Which of these 10 crystals that contain platinum has a bulk modulus of 330.08 GPa, within 4.00 GPa? Each candidate is calculated in turn, with PBEsol in VASP.

We start from known values. Earlier calculations give the following formation energy for the candidates:

\begin{tabular}{lr}
\hline
candidate & formation energy (eV/atom) \\
\hline
CoPt (P4/mmm) & -0.075 \\
Pt3Re (I4/mmm) & -0.062 \\
Sr2PtSeO6 (C2/m) & -1.650 \\
TaAlPt2 (P4/mmm) & -0.808 \\
NiPtSiGe (Pmm2) & -0.411 \\
AuPt7 (Fm-3m) & 0.030 \\
CuPt3 (Cu3Au type) & -0.107 \\
ZrPt (Cmcm) & -1.102 \\
Ti3Pt (Pm-3n) & -0.679 \\
Al3PtRu2 (Cmmm) & -0.865 \\
\hline
\end{tabular}

Earlier data on crystals that contain platinum help here. Those with a higher formation energy tend to have a higher bulk modulus. So the formation energy points to the next candidate. Al3PtRu2 is calculated first. It gives 219.29 GPa. The last result is too low. So a crystal with a higher formation energy is next: Pt3Re, with −0.062 eV/atom. It gives 331.99 GPa. The tolerance is met, so this is the crystal we wanted.